## Adjusting biaxial strain in the (0001) plane to set the density of Al3In4As4P3 (R3m)

Target: a density of 4.23 g/cm³ (tolerance 0.01 g/cm³) for Al3In4As4P3 (R3m), adjusted through the biaxial strain in the (0001) plane. Method: PBE, CP2K 2026.2. Calculations are available only at -1, -0.5, 0, +0.5 and +1 %.

The search starts at 0 %, with a result of 4.30 g/cm³. The result is too high. The side of the next step is fixed by the fact that stretching a crystal usually lowers its density, and the run at +0.5 % gave 4.27 g/cm³. From a straight line through the previous two runs, the target is expected at about +1.17 %. The next run was therefore made at +1 % and gives 4.23 g/cm³. The result agrees with the target of 4.23 g/cm³ within the tolerance, so no further runs were made.